The search runs over 14 crystals of space group Pm-3m that contain oxygen. The target minimum direct gap is 3.98 eV, within 0.20 eV. One candidate at a time gets an r2SCAN calculation in VASP 6.6.1.

Here is the formation energy of each candidate. We know these from earlier calculations.

| candidate | formation energy (eV/atom) |
|---|---|
| Ca3SnO | −1.815 |
| Ca3PbO | −1.776 |
| Mg3ZnO4 | −2.672 |
| Li3ClO | −2.007 |
| SrCd3O4 | −1.661 |
| Li3BrO | −1.905 |
| Hf3TiO8 | −3.634 |
| Ca3GeO | −1.745 |
| Mg3CdO4 | −2.444 |
| Hf3SnO8 | −3.266 |
| Ca3SiO | −1.638 |
| Na3AgO | −0.748 |
| ZrHf3O8 | −3.820 |
| Ca3ZnO4 | −2.745 |

Earlier results for crystals of space group Pm-3m that contain oxygen show a trend. Those with a higher formation energy mostly have a smaller minimum direct gap. We use this to guide the choice.

1. First up is Ca3GeO, which gives 0.24 eV.
2. We fell short. So we pick Hf3SnO8, which has a lower formation energy of −3.266 eV/atom. The result is 1.16 eV.
3. Too low. We move to ZrHf3O8, whose formation energy is lower at −3.820 eV/atom. That gives 3.97 eV.

That result falls inside the tolerance. The search ends here with this crystal, after three runs.